# The density of LiCu2Si (Heusler) as a function of pressure: work so far

For LiCu2Si (Heusler), the task is to tune the pressure until the density is 6.2 g/cm³, within 0.1 g/cm³. Each setting is calculated with r2SCAN in VASP 6.6.1. We can run the calculation at 0, 5, 10, 15 and 20 GPa, but not at settings between these values.

Our first calculation was done at 0 GPa. It gives 5.8 g/cm³. Our current value was too low. Physics helps here: pressure raises the density. That fixes the side of the next setting, 5 GPa, and the run there gave 6.0 g/cm³. From a linear estimate through the last two points, the target lies near 10.0 GPa. We ran the closest available setting, 10 GPa, and obtained 6.2 g/cm³. The value is within the tolerance, and we stopped the search at this point, after three runs in total.

The following table gives every run from this report, listed in the order in which it was done.

\begin{tabular}{lr}
\hline
pressure (GPa) & density (g/cm³) \\
\hline
0 & 5.8 \\
5 & 6.0 \\
10 & 6.2 \\
\hline
\end{tabular}